Here we look for the thickness of a film with (100) faces at which the electron affinity of Al2O3 (C2/m) equals 2.839 eV, within 0.010 eV, based on PBEsol calculations in VASP 6.6.1. Runs are available only at the following settings: 5.7, 11.5, 17.2 and 22.9 Å.

The search starts at 22.9 Å, which gives 2.585 eV.

A first run at the edge of the range gave too low a value. There is nothing further out to try, so the search moves inward to 11.5 Å, which yields 2.666 eV.

The direction was right, but the step was too small. At 5.7 Å, further along, the result is 2.835 eV.

This result is close enough to the target of 2.839 eV, and the search stops after three runs.

Each run described above appears in the table below, in the order in which it was carried out.

```json
[
  {"thickness (Å)": 22.9, "electron affinity (eV)": 2.585},
  {"thickness (Å)": 11.5, "electron affinity (eV)": 2.666},
  {"thickness (Å)": 5.7, "electron affinity (eV)": 2.835}
]
```